## Screening of crystals that contain palladium for a given Young's modulus

Which of 8 crystals that contain palladium has a Young's modulus of 192 GPa, within 6 GPa? Candidates are run in turn with MACE-MPA-0 in MACE. The volume per atom of each candidate is known from earlier calculations and is listed below.

| candidate | structure | volume per atom (Å³) |
|---|---|---|
| CsPd2O3 | R-3m | 19.426 |
| Ni7Cu4PdSn4 | Pmmm | 13.664 |
| Ti2CoPdSi4 | Pm | 14.586 |
| PdRu3Si4 | Amm2 | 13.499 |
| NaPd2O3 | R-3m | 15.208 |
| MgGa6Pd | P4/mmm | 18.963 |
| FeNi4Pd | P-3m1 | 12.067 |
| AuPd | P4/mmm | 16.765 |

Earlier results for crystals that contain palladium show that those with a larger volume per atom mostly have a lower Young's modulus. This guides the choice of candidates.

Starting with NaPd2O3, the calculated Young's modulus is 40 GPa. Since the result is below target, FeNi4Pd is chosen for its smaller volume per atom of 12.067 Å³. It gives 208 GPa. Above target. The next candidate, Ni7Cu4PdSn4, has a larger volume per atom of 13.664 Å³ and returns 154 GPa. This is too low, so a crystal with a smaller volume per atom is next: PdRu3Si4, with 13.499 Å³. It gives 193 GPa. That matches the target of 192 GPa, so this crystal is the one sought. The search is complete after four runs.